**Tuning the density of Zr5Sb4 (P6_3/mcm) by biaxial strain in the (11-20) plane**

Find the biaxial strain in the (11-20) plane at which Zr5Sb4 (P6_3/mcm) has a density of 8.334 g/cm³, within 0.010 g/cm³. The runs use PBEsol in VASP 6.6.1. The search is restricted to -3, -2, -1 and 0 %, since no other settings can be run.

At -1 %, the first run gives 8.159 g/cm³. With the value too low and given that stretching a crystal usually lowers its density, the search moves to -3 %. Result: 8.339 g/cm³. The result meets the target 8.334 g/cm³ within the tolerance, so no further run is needed.